Question: which of 10 crystals of three elements has an effective hole mass of 0.30 mₑ, within 0.06 mₑ? The effective hole mass is calculated with LDA in VASP, one candidate at a time. The calculations used structures previously relaxed with r2SCAN.

For each candidate, the minimum direct gap from earlier calculations is as follows.

| candidate | minimum direct gap (eV) |
|---|---|
| TiSi3O8 (C2/m) | 1.6 |
| Sr3Si2As4 (C2/c) | 0.8 |
| Ba3Ga2O6 (I4/mmm) | 1.4 |
| ZnSiN2 (R3m) | 0.8 |
| Si3SnO8 (C2/m) | 3.4 |
| ScTaO4 (Pc) | 3.0 |
| Cd8Te7Se (Pmm2) | 0.3 |
| B2PN (R3m) | 1.5 |
| ZnCd7Se8 (P3m1) | 0.4 |
| La2SO2 (P-3m1) | 3.0 |

Earlier results for crystals of three elements show that those with a larger minimum direct gap mostly have a larger effective hole mass. This guides the choice of candidates.

Starting with ZnCd7Se8 gives 0.13 mₑ.

Since the result falls short of the target, the search turns to Sr3Si2As4, whose minimum direct gap is larger, at 0.8 eV. Its result is 0.35 mₑ.

This meets the target within the tolerance, and the search among the crystals ends here.